Finding the biaxial strain in the (0001) plane that gives GaIn3Se3S (P3m1) a chosen volume per atom

The task is to find the biaxial strain in the (0001) plane at which GaIn3Se3S (P3m1) has a volume per atom of 26.836 Å³, within 0.040 Å³, using PBE+D3(BJ) in VASP 6.6.1. The choice is limited to -1, -0.5, 0, +0.5 and +1 %, since runs are possible only there.

Starting at +0.5 %, the value is 27.398 Å³. So far the result is too high, and stretching a crystal usually gives it more volume. The search therefore continues with 0 %, giving 27.215 Å³. A linear estimate from the last two runs puts the target near −1.04 %. The closest available setting is −1 %, which gives 26.858 Å³. At −1 %, with 26.858 Å³, the target of 26.836 Å³ is met after three runs.